# Screening films with (110) faces for a target ionisation energy

We search 10 films with (110) faces for one with an ionisation energy of 4.2 eV. A deviation of up to 0.1 eV is accepted. Each candidate is calculated in turn with PBEsol in VASP.

The band gap of every candidate is known from earlier calculations. It is shown below.

| candidate | crystal structure | film | band gap (eV) |
|---|---|---|---|
| K3Sb(110) | Fm-3m | 5.9 Å | 0.234 |
| LiTeH(110) | Pmc2_1 | 11.2 Å | 2.207 |
| PbSnS2(110) | P4/mmm | 5.8 Å | 1.305 |
| HfSiO4(110) | F-43m | 5.8 Å | 0.925 |
| NaF(110) | rock salt | 13.1 Å | 4.983 |
| VGaS4(110) | Cmcm | 16.9 Å | 0.619 |
| Cs2NaFeF6(110) | Fm-3m | 6.1 Å | 1.415 |
| HfO2(110) | I4_1/amd | 8.4 Å | 3.887 |
| CaSO4(110) | F-43m | 12.0 Å | 4.896 |
| Ba2S3(110) | I4_1md | 8.3 Å | 2.101 |

Earlier results for films with (110) faces help here. In them, band gap and ionisation energy mostly increase together. The choice of candidate follows from this. The search begins with LiTeH(110), which gives 5.0 eV. Since the result is too high, the next candidate has a smaller band gap. It is PbSnS2(110), whose band gap is 1.305 eV. The calculation gives 4.3 eV. This crystal meets the target within the tolerance. No further candidates are needed.